Searching crystals that contain gallium for a chosen shear modulus

In this example we search 10 crystals that contain gallium for one with a shear modulus of 90 GPa, within 2 GPa. Each candidate's shear modulus is calculated in turn with SevenNet-0+D3(BJ) in SevenNet. Earlier calculations give the formation energy for every candidate, as shown here.

| candidate | formation energy (eV/atom) |
|---|---|
| Ga8As3P5 (Pm) | −0.37 |
| TaGaO4 (P2/c) | −2.51 |
| Al2Ga3InN6 (P31m) | −0.82 |
| TaNbGa2O8 (P2) | −2.42 |
| Al3Ga4As7 (C2) | −0.37 |
| Al3Ga4As7 (P1) | −0.37 |
| AlGaCu2O4 (C2/m) | −1.75 |
| AlGa3In2N6 (P31m) | −0.54 |
| Ga2BiSbTe6 (Pm) | −0.22 |
| ScAl2GaN4 (P-42m) | −1.30 |

In earlier results for crystals that contain gallium, the formation energy and the shear modulus mostly move in opposite directions, with a higher formation energy going with a lower shear modulus. This tells us which candidate to pick.

Our first calculation is for AlGa3In2N6, and it gives 77 GPa. That is too low, so we pick a crystal with a lower formation energy: Al2Ga3InN6, whose formation energy is −0.82 eV/atom. It gives 90 GPa. That is close enough to the target of 90 GPa, so the search ends with this crystal.